For Zr2N2O (I4/mmm), the biaxial strain in the (100) plane is adjusted until the calculated band gap lies within 0.009 eV of 3.201 eV. All runs use G0W0@HSE06 in VASP. Structures: relaxed with PBEsol prior to these calculations. The set of permitted settings is restricted to 0, +1, +2 and +3 %.

A first calculation at 0 % returns 3.128 eV. With +2 %, the next run gives 3.295 eV. This setting was chosen because the first run, made at the outermost available setting, gave a value below the target, which leaves settings on one side only. The linear estimate based on the last two runs is +0.9 %. At +1 %, the nearest setting available, the result is 3.203 eV. The tolerance is met, and no further runs are needed. The search took three runs.